Suppose we want the volume per atom of NiAg2Sn (Pm) to be 17.121 Å³, give or take 0.010 Å³. What biaxial strain in the (001) plane is needed? Calculations with r2SCAN, using the unnamed code, will tell us. Only the following settings are available for the runs: 0, +0.75, +1.5 and +2.25 %.

At 0 %, the first run comes out at 16.855 Å³. So far the value is too low. Since stretching a crystal usually gives it more volume, the next setting to try is +0.75 %, which gives 16.942 Å³.

The last two runs define a straight line, which crosses the target near +2.29 %. The closest setting on offer is +2.25 %. It gives 17.128 Å³. That is close enough to the target of 17.121 Å³, and we can stop.